One candidate at a time, calculations with PBEsol in the unnamed plane-wave code determine the maximum atomic spin moment until one of 11 crystals that contain palladium gives 0.81 μB within 0.10 μB. For each candidate, the density of states near the Fermi level is already known from earlier calculations:

| candidate | DOS within 0.2 eV of the Fermi level (states/eV per atom) |
|---|---|
| CoPd2Rh (C2/m) | 1.33 |
| MnPd2Sb (Heusler) | 0.43 |
| MnPdSb (half-Heusler) | 0.27 |
| Fe3Pd (Cu3Au type) | 1.09 |
| Fe2Ni4PdPt (Pmmm) | 0.81 |
| Fe3CoNiPd (Cm) | 0.84 |
| VPd3 (I4/mmm) | 0.83 |
| NiPd (P4/mmm) | 1.61 |
| Fe5Ni2Pd2Pt (P4mm) | 0.71 |
| Fe3NiPdPt (Amm2) | 0.58 |
| Fe4CoNi2Pd (Amm2) | 0.96 |

In earlier results for crystals that contain palladium, the maximum atomic spin moment is mostly smaller when the density of states near the Fermi level is higher. The candidates are chosen with this in mind.

Fe3NiPdPt comes first and gives 2.84 μB.

Since the value lies above the target, the search picks CoPd2Rh, whose density of states near the Fermi level of 1.33 states/eV per atom is higher. It gives 2.04 μB.

Too high. A candidate with a higher density of states near the Fermi level follows, namely NiPd at 1.61 states/eV per atom, and yields 0.82 μB.

The search ends here, after three runs, with this crystal as the answer.